Which of 10 crystals that contain nitrogen has a volume per atom of 29.11 Å³, within 0.40 Å³? The volume per atom is calculated with PET-MAD-S 1.6 in UPET, one candidate at a time. The mean atomic mass of each candidate is known in advance, as the table shows:

```json
[
  {"candidate": "ZrHf2CN", "structure": "R3m", "mean atomic mass (u)": 94.84},
  {"candidate": "AlIn2SbN2", "structure": "P3m1", "mean atomic mass (u)": 67.73},
  {"candidate": "Ti2VMoN4", "structure": "Cm", "mean atomic mass (u)": 37.33},
  {"candidate": "Al3B4N7", "structure": "R3m", "mean atomic mass (u)": 15.87},
  {"candidate": "Zr2Mo2C3N", "structure": "R-3m", "mean atomic mass (u)": 53.05},
  {"candidate": "Al2InN3", "structure": "I4/mmm", "mean atomic mass (u)": 35.13},
  {"candidate": "Sc5In2N7", "structure": "Immm", "mean atomic mass (u)": 39.46},
  {"candidate": "In4Sb3N", "structure": "Cm", "mean atomic mass (u)": 104.82},
  {"candidate": "Hf4CN3", "structure": "R-3m", "mean atomic mass (u)": 96.00},
  {"candidate": "Al3Ga2P4N", "structure": "Imm2", "mean atomic mass (u)": 35.83}
]
```

Among crystals that contain nitrogen, a higher mean atomic mass usually goes with a larger volume per atom. The search uses this as a guide.

First up is Sc5In2N7, with a result of 11.69 Å³. The result is too low. The next pick is In4Sb3N, with a higher mean atomic mass of 104.82 u. It returns 28.97 Å³. That result is close enough to the target of 29.11 Å³. The search ends with this crystal.